At what share of Te replaced by S does the reflectance at 589 nm of SiSbTe3 (R-3) reach 47 %, to within 1 %? This is answered with a series of rev-vdW-DF2 (shifted to the HSEsol gap) calculations in VASP 6.6.1. Only the settings 0, 33.3, 50, 83.3 and 100 % are available for runs in this workflow.

At 83.3 %, the initial run yields 39 %. The value is below the target. With only one point, the direction is not yet known, so the next run is at 50 %, giving 47 %. This lies within the tolerance, so the search ends.